A search among crystals of three elements for a prescribed density

We search 11 crystals of three elements for one with a density of 7.56 g/cm³ within 0.30 g/cm³, calculating density with PBE in VASP 6.6.1 for one candidate at a time. The mean atomic mass of each candidate is known beforehand and listed below.

```
candidate         mean atomic mass (u)
HfPdSe4 (P-3m1)                  100.1
GaB3As4 (P-43m)                   50.2
AlGa3N2 (Ibam)                    44.0
Hf3TiO3 (P4mm)                    90.2
B2BiAs (P-4m2)                    76.4
Sc2SO (P4/mmm)                    34.5
Hf3TiO3 (R-3m)                    90.2
SrAg2B2 (C2/m)                    65.0
Mg3ScBr3 (Pm-3m)                  51.1
La2Y2O (I4/mmm)                   94.3
Li3Be4P (P6/mmm)                  11.0
```

Earlier results for crystals of three elements show that a higher mean atomic mass mostly accompanies a higher density. This trend guides the choice of candidates. The search starts with SrAg2B2: 6.10 g/cm³. The value falls short of the target. B2BiAs, whose mean atomic mass is higher at 76.4 u, is calculated next. It gives 7.38 g/cm³. With this result, the crystal matching the target of 7.56 g/cm³ is found.